The aim is to find, among 12 crystals that contain nickel, one with a density of states near the Fermi level of 1.824 states/eV per atom, within 0.040 states/eV per atom. Candidates are calculated one at a time with vdW-DF-cx in SIESTA. Before these calculations, all structures were relaxed with PBE.

The mean atomic mass of each candidate is already known and is listed below.

```
candidate    structure  mean atomic mass (u)
Co3NiB2           Fmm2                  42.9
CoNi3Pd2          Amm2                  74.6
Al2NiRu         P4/mmm                  53.4
Ni2SiGe           Pmm2                  54.5
Al5CoNi4          P4/m                  42.9
CoNiPt            P2/m                 104.2
Fe3Co2Ni         P-3m1                  57.3
MnFe4Ni3Pt2         Pm                  84.5
Co2NiSi6          Immm                  38.3
NiPt           WC type                 126.9
InNi2Bi         Pmn2_1                 110.3
FeNi              P2/m                  57.3
```

For crystals that contain nickel, earlier results indicate that the density of states near the Fermi level is mostly higher where the mean atomic mass is higher, which informs the choice of candidate.

Starting with CoNiPt, the density of states near the Fermi level comes out as 1.192 states/eV per atom. NiPt follows, as its mean atomic mass of 126.9 u is higher and the last result was too low. The result is 1.833 states/eV per atom. After two runs, the search ends with NiPt, whose result of 1.833 states/eV per atom meets the target of 1.824 states/eV per atom.